Calculations with PBEsol in GPAW determine the strain along a shortest lattice vector under uniaxial stress that brings the mean nearest-neighbour distance of P (single layer) to 2.2114 Å within 0.0010 Å. Of all settings, only -0.8, 0, +0.8 and +1.6 % can be used for runs.

Run 1 at 0 %: 2.2182 Å.

It is known that stretching a crystal usually moves its atoms apart. With the value too high, this favours -0.8 %, which gives 2.2114 Å.

That matches 2.2114 Å within tolerance, and the search stops here, after two runs.